The aim is to find the pressure at which the maximum zone-centre phonon frequency without LO shift of SnPb2Se3 (P-3m1) reaches 165.62 cm⁻¹, within 0.40 cm⁻¹. This is determined from MACE-MPA-0 calculations in MACE. Only the following settings can be computed: 0, 1, 2, 3 and 4 GPa.

The first run, at 0 GPa, gives 161.62 cm⁻¹.

Starting from an extreme setting gave a value that is too low. That leaves settings on one side only, and the next run, with 2 GPa, gives 165.64 cm⁻¹.

This run is within the tolerance. No further settings are tried.